This search looks for the biaxial strain in the (001) plane at which the minimum direct gap of SrTiO3 (I4/mcm) hits 2.088 eV to within 0.010 eV, using PBEsol as implemented in VASP. The setup allows runs at -3, -2, -1 and 0 % and at nothing in between.

We start at 0 % and get 1.924 eV. The first run sat at one end of the available range and came out too low, so only settings on one side remain. The next run uses −1 % and gives 2.009 eV. A straight line through the last two runs reaches the target at about −1.9 %. The nearest setting we can use is −2 %, and it gives 2.095 eV. That is close enough to 2.088 eV to count, so the search ends after three runs.